The question is at which biaxial strain in the (001) plane the band gap of Al3GaO6 (Pm) reaches 2.98 eV, within 0.02 eV. Calculations with PBEsol in Quantum ESPRESSO 7.5 answer it. The calculations cover only the settings 0, +0.8, +1.6 and +2.4 %.

At 0 %, the first run gives 3.30 eV. Too high a result at the end of the range leaves only one direction open. The first run gave such a result. The next run therefore uses +0.8 %. It yields 3.19 eV. A straight line through the last two points crosses the target at about +2.33 %. The run at +2.4 %, the nearest setting, gives 2.97 eV. The target is met at +2.4 %, with 2.97 eV. In total, three runs were made.